The question here: at what biaxial strain in the (001) plane does the mean nearest-neighbour distance of Ti2GePbO6 (I4mm) reach 1.945 Å, within 0.001 Å? We answer it with PBE calculations in Quantum ESPRESSO. In this set of calculations, runs are possible at -3, -2, -1 and 0 % and nowhere in between.

The first run, at -1 %, gives 1.948 Å.

We are too high at the moment. Recall that stretching a crystal usually moves its atoms apart. Following that, we try -2 % next, which gives 1.945 Å.

That meets the target, so we stop after two runs.